This section describes a search among 14 crystals that contain oxygen for a density of 9.773 g/cm³, within a tolerance of 0.300 g/cm³. Each candidate was calculated in turn with LDA as implemented in SIESTA.

The table below lists the mean atomic mass of each candidate, which is already known.

```
candidate  structure  mean atomic mass (u)
Li4VO4           I-4                    16
CdRh2O4       spinel                    55
ScAlIn2O6         R3                    40
Mg2ZnO3       I4/mmm                    27
TiIr2WO8        Cmm2                    62
Zr2HfTiO8       Pmm2                    45
TaAlPb2O6     P4/mmm                    72
LiMgBO3         C2/c                    15
Sc2Sn2O7        C2/m                    40
LiFeNO4         Pnma                    20
Sr2ZrSnO6       C2/m                    48
NbVCr2O8        Pmmm                    31
TiSO           P-4m2                    32
Ba2TiRuO6       Pmm2                    52
```

The choice is guided by earlier results for crystals that contain oxygen: those with a higher mean atomic mass mostly also have a higher density.

The first candidate is Sc2Sn2O7, whose density comes out as 4.708 g/cm³. Since the result is too low, we moved to a higher mean atomic mass and calculated TaAlPb2O6 (72 u), obtaining 10.078 g/cm³. The value lies above the target. A crystal with a lower mean atomic mass is therefore next: TiIr2WO8, whose mean atomic mass is 62 u. It gives 9.791 g/cm³. That matches the target of 9.773 g/cm³, so this is the crystal sought, found after three runs.